## Co2AuSn (P4/mmm): biaxial strain in the (100) plane required for a given volume per atom

Objective: a volume per atom of 13.368 Å³ ± 0.030 Å³ for Co2AuSn (P4/mmm), reached by adjusting the biaxial strain in the (100) plane. Method: LDA, run in VASP. Calculations are restricted to the settings -2, -1, 0, +1 and +2 %.

The first run, at 0 %, gives 13.670 Å³. Status: the value is too high. It is known that stretching a crystal usually gives it more volume. Setting -1 % lies on the side this indicates, and its result is 13.525 Å³. A straight line through the two latest points meets the target near -2.1 %, so -2 % is chosen. Result: 13.382 Å³. This agrees with the target within tolerance, which ends the search.